### Tuning the minimum direct gap of MgZnAl4O8 (Cm) by biaxial strain in the (001) plane

Question: at which biaxial strain in the (001) plane does the minimum direct gap of MgZnAl4O8 (Cm) come to 3.20 eV, within 0.01 eV? I answer it with PBE calculations in VASP. The available settings are -1.5, -0.75, 0, +0.75 and +1.5 %, and nothing in between.

The first run, at 0 %, gives 3.27 eV.

Too high. One run does not show which way to go, so I try +0.75 %. It gives 3.23 eV.

From a straight line through the last two runs: about +1.31 %. Next run at +1.5 %, the closest I can use. Result: 3.19 eV.

This result is within the tolerance, so no further runs are needed.

The runs described above, in the order they were made:

```
strain (%)  minimum direct gap (eV)
0                              3.27
0.75                           3.23
1.5                            3.19
```